## Determination of the biaxial strain in the (100) plane yielding a specified volume per atom for TaVMoO8 (Cm)

Calculations with r2SCAN in VASP 6.6.1 were used to find the biaxial strain in the (100) plane at which TaVMoO8 (Cm) attains a volume per atom of 12.85 Å³, within 0.04 Å³. No settings other than -4.5, -3, -1.5 and 0 % can be used in the calculations.

Initially, a value of 13.36 Å³ was obtained at 0 %.

The result up to this point was too high. This, together with the fact that stretching a crystal usually gives it more volume, led to -3 % being calculated next, and 12.86 Å³ was obtained. The value agrees with the target of 12.85 Å³ within the tolerance, and the search was therefore stopped after two runs.